We search 8 crystals of space group Imm2 for an effective hole mass of 0.817 mₑ, within 0.020 mₑ. Candidates are calculated one by one with SCAN in VASP. All crystal structures had been relaxed with PBEsol before these calculations. Each candidate's band gap, taken from earlier calculations:

| candidate | band gap (eV) |
|---|---|
| Al2Ga2InSb5 | 0.4 |
| Al5Sb4P | 0.9 |
| B7As2P3N2 | 0.3 |
| YScAlN3 | 1.0 |
| Zn3Se2S | 2.0 |
| SiGe2SnO8 | 2.3 |
| Al5As4P | 1.7 |
| ScGaInN3 | 1.4 |

Earlier results for crystals of space group Imm2 link the two properties: a larger band gap usually means a larger effective hole mass. We use this to choose.

The first candidate is B7As2P3N2. Its effective hole mass comes out as 0.300 mₑ. The value is too low. Next comes ScGaInN3, whose band gap is larger, at 1.4 eV. It gives 0.821 mₑ. The target was 0.817 mₑ, and this crystal meets it. We stop after two runs.